**Tuning the volume per atom of Si3Ge3N8 (R-3m) by biaxial strain in the (0001) plane**

This study addressed the biaxial strain in the (0001) plane required for a volume per atom of 9.48 Å³ in Si3Ge3N8 (R-3m), within 0.01 Å³. The volume per atom was calculated with SevenNet-0 using SevenNet. Only the settings 0, +0.5, +1 and +1.5 % were available for the calculations.

We started at 0 % and obtained 9.33 Å³.

Because stretching a crystal usually gives it more volume and the last result was too low, the search proceeded to +1 %. This run gave 9.48 Å³.

The target of 9.48 Å³ was thus met within the tolerance, and no further runs were made.